# On the strain along [111] under uniaxial stress required for a given volume per atom of HfTiPb2O6 (Fm-3m)

To find the strain along [111] under uniaxial stress at which HfTiPb2O6 (Fm-3m) has a volume per atom of 13.298 Å³ (within 0.010 Å³), I ran a series of SevenNet-l3i5+D3(BJ) calculations in SevenNet 0.13.0. Runs are possible at 0, +1.5, +3 and +4.5 % and at no other settings.

At 0 %, the calculation gives 13.141 Å³.

Because stretching a crystal usually gives it more volume, and the current value is too low, the appropriate next step is +3 %. The run there gives 13.299 Å³.

This agrees with 13.298 Å³ within the tolerance, so no further runs are needed.

If one interpolates between the runs, a value of exactly 13.298 Å³ corresponds to about +2.98 %.